The question is at which biaxial strain in the (001) plane the minimum direct gap of K2SiF6 (Fm-3m) reaches 7.04 eV, within 0.01 eV, and PBE calculations in the unnamed code are used to find it. The choice is restricted to 0, +1, +2 and +3 %, since those are the only settings at which runs can be made.

The search begins at 0 %, which gives 7.18 eV.

The first run used the setting at the very end of the range, and its result was too high, so the search continued with the settings on the only side left, beginning with +2 %. It gave 7.04 eV. That is within the tolerance of the target, so the search stops here.